Goal: find which of 11 crystals that contain gold has a Debye temperature of 119.9 K, within 8.0 K. Candidates are calculated one at a time with PET-OMat-S in UPET 0.3.1. The mean nearest-neighbour distance of each candidate is known from earlier calculations:

| candidate | structure | mean nearest-neighbour distance (Å) |
|---|---|---|
| AuPt7 | Fm-3m | 2.819 |
| MnAl5Co2AuPt | Pm | 2.529 |
| Co2AuPdGe4 | Pm | 2.431 |
| Zr2FeAu3 | R-3m | 2.772 |
| Ag2AuIr | Pmm2 | 2.812 |
| CoAgAu2 | C2/m | 2.732 |
| Au7Pt | Fm-3m | 2.919 |
| FeAuB8 | C2/m | 1.774 |
| Mn3AuIrMo3 | Pm | 2.528 |
| Zn2CuAuGe2 | R3m | 2.518 |
| NiAuSb2 | P-3m1 | 2.683 |

In earlier results for crystals that contain gold, the Debye temperature is mostly lower where the mean nearest-neighbour distance is larger. This is used to pick candidates. Starting with CoAgAu2, we obtain a Debye temperature of 177.2 K. This is too high, so next is a crystal with a larger mean nearest-neighbour distance: AuPt7, with 2.819 Å. It gives 197.8 K. With AuPt7, the value moved away from the target despite the guide, so mean nearest-neighbour distance does not account for everything. Further candidates follow. Since the value is too high, we pick Au7Pt, whose mean nearest-neighbour distance is larger at 2.919 Å. The result is 120.8 K. That matches the target of 119.9 K, so this crystal is the one sought. The search ends after three runs.